The aim here is to find the pressure at which AlCo (CsCl type) attains a lattice parameter a of 2.760 Å, to within 0.004 Å. The answer comes from calculations with LDA, run in GPAW. Within this study, a crystal can be computed at 0, 5, 10, 15 and 20 GPa only.

A first calculation at 0 GPa yields 2.800 Å. It is well established that pressure usually shortens the lattice parameters. As the current result was too high, the setting 5 GPa was the sensible next choice, and it returned 2.779 Å. A straight line through the last two runs reaches the target at about 9.5 GPa. The nearest available setting is 10 GPa, which gives 2.760 Å. That is close enough to the target of 2.760 Å, so the search stops after three runs.

The runs described above are gathered here in a single table, arranged in the order of their execution.

```
pressure (GPa)  a (Å)
0               2.800
5               2.779
10              2.760
```